# Isotropic strain needed for a target volume per atom in KTaO3 (cubic perovskite)

Goal: find the isotropic strain at which KTaO3 (cubic perovskite) has a volume per atom of 13.28 Å³, within 0.06 Å³. We use LDA calculations in the unnamed code. Values are available at 0, +0.6, +1.2, +1.8, +2.4 and +3 %. Other settings have no entries.

At 0 %, the first run gives 12.34 Å³. The last value was too low. It is known that a stretched lattice has more volume per atom. The next run therefore uses +0.6 %, and the result is 12.57 Å³.

Drawing a straight line through the last two results puts the target near +2.45 %. The closest setting we can use is +2.4 %. The result is 13.25 Å³. The result is within the tolerance, so no further run is needed.